### Identification of a crystal with a prescribed maximum zone-centre phonon frequency without LO shift among crystals that contain cadmium

Which of 10 crystals that contain cadmium has a maximum zone-centre phonon frequency without LO shift of 234.9 cm⁻¹, within 20.0 cm⁻¹, is examined here with SevenNet-0+D3(BJ) in SevenNet, the maximum zone-centre phonon frequency without LO shift being calculated for one candidate at a time.

For each candidate, the volume per atom obtained in earlier calculations is given in the table below.

```
candidate           structure  volume per atom (Å³)
Cd5PbSe3S3                 Cm                 28.13
Be4CdSe5                I-4m2                 18.81
CdHg4Te5                I-4m2                 35.17
ZrTa2CdO8                  Cm                 13.13
Zr2Cd2P3Cl3              C2/m                 21.65
Al2CdS4                spinel                 19.31
CsCdCl3      cubic perovskite                 29.44
MnCdTe2                   R3m                 32.40
Cd4SiSnO8               F-43m                 13.06
HfCd2SnO6                C2/m                 12.62
```

Earlier results indicate that, within crystals that contain cadmium, the maximum zone-centre phonon frequency without LO shift mostly falls as the volume per atom rises: those with a larger volume per atom have a lower maximum zone-centre phonon frequency without LO shift. The search was directed on this basis.

The first candidate is Zr2Cd2P3Cl3, for which a maximum zone-centre phonon frequency without LO shift of 341.4 cm⁻¹ is obtained. The value is too high, and Cd5PbSe3S3, having a larger volume per atom of 28.13 Å³, is therefore examined. It gives 265.3 cm⁻¹. The last two results, joined by a straight line, indicate a volume per atom of approximately 30.72 Å³. The candidate closest to this, CsCdCl3 (29.44 Å³), gives 209.9 cm⁻¹. No further crystal was identified. From the results obtained so far and the rule used to guide the search, the desired crystal is expected to have a volume per atom between 28.13 Å³ and 29.44 Å³, yet none of the remaining candidates falls in this interval. The closest value was found for CsCdCl3, at 209.9 cm⁻¹.